# Search over the share of Pt replaced by Pd for a target mean nearest-neighbour distance of TiPt3Si3Ge (Pm)

Calculations with PET-OMAD-S in UPET are used to find the share of Pt replaced by Pd at which TiPt3Si3Ge (Pm) has a mean nearest-neighbour distance of 2.4716 Å, to within 0.0010 Å. Calculations are available for 0, 33.3, 66.7 and 100 % only.

The search is started at 33.3 %, which gives 2.4600 Å. As the result is too low and its dependence on the setting is not yet known, 66.7 % is tried as a second point. It yields 2.4715 Å. This is within the tolerance, and the search is ended.